For MnCoNiPt (Pmmm), we search for the biaxial strain in the (001) plane that gives a Fermi velocity of 2.60 ×10⁵ m/s within 0.01 ×10⁵ m/s, using PBE in VASP 6.6.1. All structures use geometries that PBEsol relaxed beforehand. A run is possible at -1.5, 0, +1.5 and +3 %, and at no setting in between or beyond.

At 0 %, the first calculation yields 2.75 ×10⁵ m/s.

That is too high, and one run does not show which way to go, so a second run follows at +1.5 %. It gives 2.66 ×10⁵ m/s.

A linear estimate from the last two runs puts the target near +2.5 %. We run at +3 %, the closest setting available, and obtain 2.60 ×10⁵ m/s.

That matches the target of 2.60 ×10⁵ m/s within the tolerance, and the search ends after three runs.